The aim of this search is to find the biaxial strain in the (001) plane at which the mean nearest-neighbour distance of Al7As6P (Imm2) reaches 2.448 Å, within 0.001 Å. Each run is a PBE calculation in GPAW. Only the settings -1, -0.5, 0, +0.5 and +1 % can be computed.

At 0 %, the first calculation gives 2.456 Å.
The next setting follows from the fact that stretching a crystal usually moves its atoms apart. Since the value so far is too high, the run is made at -1 %, and the result is 2.448 Å.
The search is complete after two runs, because this value is within the tolerance.